The aim is a Young's modulus of 68.1 GPa (within 1.0 GPa) among 13 crystals that contain aluminium. GFN1-xTB calculations in tblite 0.8.0 treat one candidate at a time.

For each candidate, the volume per atom from earlier calculations is shown below.

```
candidate,structure,volume per atom (Å³)
Al5As3P2,Cm,21.497
AlGaInP3,Pc,23.093
Al5GaAs5P,Pm,21.918
AlGa8InAs10,P-4,23.898
AlGa4As4P,R3m,23.201
Al4In3As3P4,R3m,23.323
AlIn6As2P5,R3m,25.919
Al2Ga4SbAs2P3,Cm,23.258
Al2Ga2InP5,Imm2,22.598
AlGa5As5N,Pm,21.468
AlInP2,P-4m2,23.749
Al6GaBP8,P1,20.323
GaAl3As4,P3m1,22.229
```

The choice of candidates relies on a trend from earlier results for crystals that contain aluminium: a larger volume per atom mostly goes with a lower Young's modulus. For Al5GaAs5P, the first candidate, the calculated Young's modulus is 78.4 GPa. A larger volume per atom is needed, and AlGaInP3 (23.093 Å³) is calculated next, returning 85.4 GPa. The result for AlGaInP3 moved away from the target, against the rule of thumb, so volume per atom is not the only factor. The search continues. Next is AlIn6As2P5, whose volume per atom of 25.919 Å³ is larger. Its result is 57.4 GPa. Since the value is too low, AlGa8InAs10 is tried next, having a smaller volume per atom of 23.898 Å³. It yields 67.5 GPa. Since this agrees with the target of 68.1 GPa, the search ends with this crystal.